The question is which biaxial strain in the (001) plane gives NaBr (rock salt) a minimum direct gap of 4.074 eV, within 0.008 eV. Runs at several settings with PBE in Quantum ESPRESSO 7.5 answer it. For reference, the available settings are -1.2, 0, +1.2 and +2.4 %, and no others.

At 0 %, the first calculation yields 4.056 eV. That lies too low. To see how the value responds, a second run follows at +1.2 %, giving 4.002 eV. The value moved away from the target. We therefore turn to −1.2 %, on the other side, which gives 4.095 eV. Between −1.2 % and 0 %, two adjacent settings, the result passes the target of 4.074 eV without landing within the tolerance. The nearer one is 0 %, which gives 4.056 eV. A linear estimate places the target at about −0.6 %.

All runs described so far appear in the following table, in the order they were carried out.

| strain (%) | minimum direct gap (eV) |
|---|---|
| 0 | 4.056 |
| 1.2 | 4.002 |
| −1.2 | 4.095 |